Runs with PBE in VASP are used to find the strain along [11-20] under uniaxial stress at which ScZnGaO4 (R3m) has a mean nearest-neighbour distance of 1.9815 Å, to within 0.0008 Å. Calculations are available only at the following settings: -4.5, -3, -1.5 and 0 %.

The first setting tried is 0 %, and the value there is 1.9902 Å. Because stretching a crystal usually moves its atoms apart, a value that is too high points the search towards −1.5 %, where the result is 1.9870 Å. A linear estimate from the last two runs puts the target at about −4.1 %. The closest setting available is −4.5 %, and it gives 1.9798 Å. With the target bracketed by −4.5 % and −1.5 %, the next setting is −3 %, which lies between them. The value there is 1.9838 Å. The target of 1.9815 Å is bracketed by the neighbouring settings −4.5 % and −3 %, but neither result lies within the tolerance. The closest is −4.5 %, which gives 1.9798 Å. A linear interpolation between the two results suggests that the target would be reached at around −3.9 %. No setting is therefore selected.